Among 12 crystals of space group P-4m2, I look for a product of resistivity and mean free path of 9.6 ×10⁻¹⁶ Ω m² within 0.5 ×10⁻¹⁶ Ω m². Each candidate is calculated in turn with r2SCAN in the unnamed plane-wave code.

Earlier calculations give the volume per atom for each candidate, as summarised below.

```
candidate   volume per atom (Å³)
WGeC2                     12.799
NbSiC2                    12.376
TaSiC2                    12.342
TiWC2                     12.905
Zr2AlSb3                  22.724
In2Ni2SnSb                19.924
Zr2PdSb3                  22.541
Zr2CuSb3                  22.177
VWC2                      12.089
In2Au2SnSb                24.888
In2Ag2SnSb                25.124
Zr2GaSb3                  22.609
```

Among crystals of space group P-4m2, a larger volume per atom has mostly gone with a larger product of resistivity and mean free path in earlier results, and I rely on this to choose among the candidates. A first calculation for Zr2CuSb3 yields 23.2 ×10⁻¹⁶ Ω m². Too high. A crystal with a smaller volume per atom comes next, namely TaSiC2 at 12.342 Å³, which gives 10.8 ×10⁻¹⁶ Ω m². The value lies above the target, so I select VWC2, with a smaller volume per atom of 12.089 Å³. I find 9.4 ×10⁻¹⁶ Ω m². This crystal matches the target of 9.6 ×10⁻¹⁶ Ω m² within the tolerance, so it is the one I was looking for. The search took three runs.